At which biaxial strain in the (001) plane does the volume per atom of CdAuPdPt (P2/m) come to 16.330 Å³, within 0.050 Å³? This question is addressed by PBEsol calculations performed with VASP. No settings other than -1.5, 0, +1.5 and +3 % were included in the calculations.

The first calculation, at 0 %, gives 16.181 Å³. The result to date is too low. It is established that stretching a crystal usually gives it more volume, so the search continues with +1.5 %, for which a value of 16.444 Å³ is obtained. No admissible setting is found: 0 % and +1.5 % are neighbouring settings whose results bracket 16.330 Å³, but neither lies within the tolerance. The nearest result, 16.444 Å³, is obtained with +1.5 %, and a straight line between the two results reaches the target at about +0.8 %.